**Screening crystals with the zinc-blende structure by mean nearest-neighbour distance**

Out of 13 crystals with the zinc-blende structure, we want one whose mean nearest-neighbour distance comes to 2.42 Å, with a tolerance of 0.02 Å. The mean nearest-neighbour distance is computed with rev-vdW-DF2 in VASP, one candidate after another. The table below lists the mean atomic mass of each candidate, which is already known.

| candidate | mean atomic mass (u) |
|---|---|
| SiGe | 50.4 |
| BAs | 42.9 |
| ZnTe | 96.5 |
| YCl | 62.2 |
| SnSe | 98.8 |
| CuSe | 71.3 |
| PbS | 119.6 |
| MgTe | 76.0 |
| GeS | 52.3 |
| NiSe | 68.8 |
| InP | 72.9 |
| SnS | 75.4 |
| SnO | 67.4 |

Earlier results for crystals with the zinc-blende structure show that those with a higher mean atomic mass mostly have a larger mean nearest-neighbour distance. We use this to guide the choice.

The first candidate is YCl, and its mean nearest-neighbour distance comes out as 2.67 Å.

We are above the target. The next crystal, BAs, has a lower mean atomic mass (42.9 u) and gives 2.08 Å.

The last two results give a linear estimate of about 54.0 u for the mean atomic mass. Of the crystals still left, GeS is closest at 52.3 u. Its result is 2.62 Å.

Drawing a straight line through the last two points, we expect the target near a mean atomic mass of 48.8 u. We pick SiGe (50.4 u), the nearest remaining, and get 2.42 Å.

That matches the target within the tolerance, and the search ends with this crystal.